The aim is to find the strain along [110] under uniaxial stress at which In5Bi3 (I4/mcm) has a mean nearest-neighbour distance of 3.2673 Å, to within 0.0003 Å. I use PBE in GPAW 26.7.0. I can run calculations only at the following settings: -1.5, -0.75, 0, +0.75 and +1.5 %.

My first run is at 0 %. It gives 3.2657 Å. That is too low, and one run does not show which way to go, so I try −0.75 %. It gives 3.2667 Å.

A linear estimate from the two latest runs gives about −1.20 %. The closest setting I can use is −1.5 %. It gives 3.2674 Å. It matches the target of 3.2673 Å within the tolerance. Search complete.